**Finding the share of Sb replaced by As at which AlGaIn2Sb4 (Pmm2) reaches a target density**

The question: at which share of Sb replaced by As does the density of AlGaIn2Sb4 (Pmm2) reach 5.413 g/cm³, within 0.010 g/cm³? We answer it with LDA calculations in VASP. The setting is limited to a fixed set. It can take 0, 25, 50, 75 and 100 %, and nothing in between.

At 50 %, the first run gives 5.380 g/cm³. That is below the target. A single run cannot tell the direction, so we also try 0 %. It gives 5.469 g/cm³. The linear estimate from the last two runs is about 31 %. We take 25 %, the closest available setting. The result is 5.420 g/cm³. The tolerance is met, and no further run is needed.

All runs so far are collected in the table below, in order.

| share replaced (%) | density (g/cm³) |
|---|---|
| 50 | 5.380 |
| 0 | 5.469 |
| 25 | 5.420 |